## Selecting from crystals that contain zinc by effective electron mass

Among 11 crystals that contain zinc, we look for one with an effective electron mass of 0.080 mₑ within 0.020 mₑ, calculating candidates one at a time with PBE in the unnamed code.

Values of band gap for all candidates, taken from earlier calculations, are as follows.

| candidate | structure | band gap (eV) |
|---|---|---|
| MgZnAl3InO8 | Cm | 2.6 |
| ZnPb2Cl6 | I4/mmm | 2.1 |
| ZnCdGe2O4 | Cm | 1.1 |
| Zn3CdO4 | P-43m | 0.3 |
| ZnHgSiTe4 | I-4 | 1.1 |
| CaZn4CdO6 | Cm | 0.9 |
| Zn6TeSe5 | P3m1 | 0.4 |
| ZnCd2S3 | Imm2 | 1.2 |
| ZnSO4 | F-43m | 4.2 |
| ZnSiP2 | I-42d | 1.3 |
| Ba4Zn3CdSe4O4 | Pm | 0.6 |

Among crystals that contain zinc, a larger band gap has mostly gone with a larger effective electron mass in earlier results. The choice is guided by this.

ZnSiP2 comes first and gives 0.359 mₑ. This is too high, so a crystal with a smaller band gap follows: Zn3CdO4 (0.3 eV), which gives 0.068 mₑ. The search therefore ends here, with this crystal as the one sought.